We look among 10 crystals of three elements for one with a formation energy of -1.7458 eV/atom, within 0.0600 eV/atom. The formation energy is calculated with PBEsol+D3 in SIESTA, one candidate after another. The following table gives the volume per atom for each candidate. All values come from earlier calculations.

| candidate | structure | volume per atom (Å³) |
|---|---|---|
| SrMgSe2 | R-3m | 24.46 |
| KMgF3 | cubic perovskite | 12.65 |
| Zn2TeSe | Pmn2_1 | 25.06 |
| MgSn3O4 | Amm2 | 16.88 |
| GaIn3Te4 | P3m1 | 33.03 |
| BSbO4 | P6_422 | 14.56 |
| GaInSb2 | F-43m | 31.54 |
| ZnCd3O4 | P-43m | 15.01 |
| K2Zn6O7 | P4_2/mnm | 12.80 |
| SrMgO4 | I422 | 11.45 |

Earlier results for crystals of three elements show that those with a larger volume per atom mostly have a higher formation energy. We use this to guide the choice among the candidates.

Our first calculation is for GaInSb2, and the result is -0.0780 eV/atom. The result lies above the target, and we therefore turn to a crystal with a smaller volume per atom: MgSn3O4, whose volume per atom is 16.88 Å³. It gives -1.6184 eV/atom. A straight line through the last two results puts the target at a volume per atom of about 15.67 Å³. Of the candidates left, ZnCd3O4 comes nearest, at 15.01 Å³, and it gives -1.1679 eV/atom. Here the rule of thumb fails, since ZnCd3O4 lies further from the target than before. Other factors besides the volume per atom play a part, and the search continues. To bring the value down, the next candidate is SrMgO4, with a smaller volume per atom, namely 11.45 Å³. Its result is -1.7603 eV/atom. Since the result falls within the tolerance, the search ends with this crystal.